## Finding the strain along [001] under uniaxial stress that gives TiWO5 (Amm2) a chosen volume per atom

For TiWO5 (Amm2), the volume per atom should reach 13.010 Å³, within 0.010 Å³. The strain along [001] under uniaxial stress needed is found with r2SCAN in the unnamed code. The choice is limited to 0, +1.5, +3 and +4.5 %, since runs are possible only there.

Starting at 0 %, the value is 12.907 Å³. The value so far is too low. Since stretching a crystal usually gives it more volume, the next setting is +3 %, which gives 13.109 Å³.

The last two runs, joined by a straight line, point to about +1.5 %. At +1.5 %, the nearest available setting, the value is 13.011 Å³. The result is within the tolerance, and no further run is needed.

All runs described above are collected here in order.

```
strain (%)	volume per atom (Å³)
0	12.907
3	13.109
1.5	13.011
```